# Which of the point defects in crystals that contain manganese has the wanted defect formation energy?

The task is to find which of 14 point defects in crystals that contain manganese has a defect formation energy of 1.720 eV, within 0.200 eV. For this, the defect formation energy of one candidate after another is calculated with r2SCAN, using the unnamed code. Earlier calculations have provided the outward shift of the neighbours of all candidates. They are collected in the following table.

```
candidate        crystal structure                                      defect  mean outward shift of neighbours (Å)
Mn3Co2Ni7                     P2/m  Ni vacancy (site 2 of 5), cell of 23 atoms                                 -0.01
MnHO2                       P2_1/c   O vacancy (4-fold site), cell of 31 atoms                                  0.03
ScMnAsO                     P4/nmm                 O vacancy, cell of 31 atoms                                  0.15
MnZnNi6                     P4/mmm  Ni vacancy (site 1 of 2), cell of 31 atoms                                 -0.02
MnHgO3            cubic perovskite         Hg-on-Mn antisite, cell of 40 atoms                                  0.11
MnMoO4                        P2/c         Mn-on-Mo antisite, cell of 24 atoms                                 -0.10
MnPd5Si                     P4/mmm         Mn-on-Si antisite, cell of 28 atoms                                  0.07
MnNiHO3                     Cmc2_1                Ni vacancy, cell of 23 atoms                                  0.10
Li4Nb3Mn3Te2O16                 Cm  O vacancy (site 2 of 12), cell of 27 atoms                                  0.08
MnCr2O4                     spinel  Mn vacancy (site 2 of 2), cell of 27 atoms                                  0.10
MnInCu4                     P6_3mc         Cu-on-Mn antisite, cell of 36 atoms                                 -0.01
MnPt7                        Fm-3m                Mn vacancy, cell of 31 atoms                                 -0.03
Cs2MnTe2                      Ibam                Te vacancy, cell of 29 atoms                                 -0.30
Sc2MnPt9                    P4/mmm  Pt vacancy (site 4 of 4), cell of 23 atoms                                 -0.03
```

For point defects in crystals that contain manganese, the outward shift of the neighbours and the defect formation energy have mostly risen together in earlier results: a larger outward shift of the neighbours went with a higher defect formation energy. The next candidate is chosen on this basis. The first candidate is the Ni vacancy in Mn3Co2Ni7, for which a defect formation energy of 1.978 eV is obtained. This result is too high, so a crystal with a smaller outward shift of the neighbours is chosen next: the Ni vacancy in MnZnNi6, whose outward shift of the neighbours is -0.02 Å. It gives 1.673 eV. This result lies within the tolerance, and the search among the crystals is stopped here after two runs.